HfSiC2 (R3m): biaxial strain in the (0001) plane required for a target density

The density of HfSiC2 (R3m) is to be brought to 7.23 g/cm³ (tolerance 0.01 g/cm³) by varying the biaxial strain in the (0001) plane. Each run uses PBEsol in Quantum ESPRESSO. Settings that can be run are limited to -0.5, 0, +0.5 and +1 %.

Starting at 0 %, the result is 7.34 g/cm³.

With the value too high, +0.5 % is taken next, since stretching a crystal usually lowers its density. Obtained: 7.29 g/cm³.

A straight line through the last two runs reaches the target at about +1.10 %. Nearest available setting +1 %: 7.23 g/cm³.

That meets the target 7.23 g/cm³ within tolerance. Search stopped after three runs.